Among 12 crystals of space group Amm2, one with an estimated Vickers hardness of 2.7 GPa, within 0.2 GPa, was sought. Candidates were calculated one after another with MACE-MPA-0, using MACE. Below, each candidate is listed with its formation energy, taken from earlier calculations.

```json
[
  {"candidate": "GaIn3SbAs3", "formation energy (eV/atom)": -0.1856},
  {"candidate": "AlGaIn2Sb4", "formation energy (eV/atom)": -0.1364},
  {"candidate": "Al2In2SbAs3", "formation energy (eV/atom)": -0.2768},
  {"candidate": "AlGa3Sb2As2", "formation energy (eV/atom)": -0.2501},
  {"candidate": "Al3InSb2As2", "formation energy (eV/atom)": -0.2459},
  {"candidate": "Ga2In2Sb3As", "formation energy (eV/atom)": -0.1529},
  {"candidate": "In4Sb3P", "formation energy (eV/atom)": -0.1168},
  {"candidate": "Al3BP3N", "formation energy (eV/atom)": -0.5977},
  {"candidate": "Al2In4B2Sb7As", "formation energy (eV/atom)": 0.0785},
  {"candidate": "Al4P3N", "formation energy (eV/atom)": -0.6700},
  {"candidate": "GaIn3Sb2P2", "formation energy (eV/atom)": -0.1507},
  {"candidate": "Al2In2Sb3As", "formation energy (eV/atom)": -0.1685}
]
```

Among crystals of space group Amm2, a higher formation energy had mostly gone with a lower estimated Vickers hardness in earlier results. The choice was guided by this. The first candidate was AlGaIn2Sb4, whose estimated Vickers hardness came out as 3.1 GPa. The result was too high, so a crystal with a higher formation energy was taken next: In4Sb3P, whose formation energy is −0.1168 eV/atom. It gave 2.7 GPa. The search ended here, since this was the crystal that had been sought.